**Finding the biaxial strain in the (0001) plane that gives TlSe (P6_3/mmc) a desired mean nearest-neighbour distance**

Here the question is at which biaxial strain in the (0001) plane the mean nearest-neighbour distance of TlSe (P6_3/mmc) comes to 2.8962 Å (within 0.0020 Å). Calculations with r2SCAN in GPAW provide the answer. Runs are available at -0.5, 0, +0.5 and +1 % and at no other settings.

A first run at 0 % returns 2.9186 Å. This is too high. We needed a second point to see which direction helps and chose +0.5 %, which gives 2.9090 Å. From a straight line through the last pair of results, the target should be reached near +1.17 %. The nearest setting available to us is +1 %, and it yields 2.8951 Å. This is within the tolerance of the target value, so the search ends here after three runs.